The aim here is to find, among 10 crystals of two elements, one with a longitudinal speed of sound of 4.9 km/s to within 0.1 km/s. Each candidate gets its own PET-OMAD-S calculation in UPET, one after the other.

For each candidate, the volume per atom is known from calculations done before. The values are:

```json
[
  {"candidate": "HfSi", "structure": "Cmcm", "volume per atom (Å³)": 16.71},
  {"candidate": "Ti3Ga", "structure": "P6_3/mmc", "volume per atom (Å³)": 15.72},
  {"candidate": "Hf2Cu", "structure": "I4/mmm", "volume per atom (Å³)": 18.16},
  {"candidate": "ZrSe2", "structure": "P2_1/c", "volume per atom (Å³)": 22.43},
  {"candidate": "Nb8In", "structure": "I4/mmm", "volume per atom (Å³)": 18.01},
  {"candidate": "RbH", "structure": "rock salt", "volume per atom (Å³)": 26.11},
  {"candidate": "CdSe", "structure": "rock salt", "volume per atom (Å³)": 22.31},
  {"candidate": "LiCu", "structure": "P4/mmm", "volume per atom (Å³)": 12.33},
  {"candidate": "NbPd3", "structure": "I4/mmm", "volume per atom (Å³)": 14.98},
  {"candidate": "WSe3", "structure": "P6/mmm", "volume per atom (Å³)": 31.45}
]
```

For crystals of two elements, past results suggest that a lower longitudinal speed of sound usually comes with a larger volume per atom. We pick candidates with that in mind.

1. We began with ZrSe2, whose longitudinal speed of sound comes out at 4.1 km/s.
2. The result is below the target, so the next pick has a smaller volume per atom. That is HfSi, with 16.71 Å³, and it gives 4.9 km/s.

So this is the crystal we were looking for, and the search ends after two runs.